At what pressure does the mean nearest-neighbour distance of CoGe (P2_13) reach 2.3436 Å, within 0.0006 Å? Calculations with r2SCAN+rVV10 in VASP answer this. Runs are available only at 0, 2, 4, 6 and 8 GPa.

The first calculation is done at 0 GPa. It gives 2.3519 Å. The value so far is too high. It is known that pressure usually brings the atoms closer together. The next setting is therefore 4 GPa. It gives 2.3468 Å. The next setting comes from a straight line through the last two runs, which gives about 6.5 GPa. The nearest available choice is 6 GPa. The run there gives 2.3438 Å. The search ends here, after three runs. The result is within the tolerance.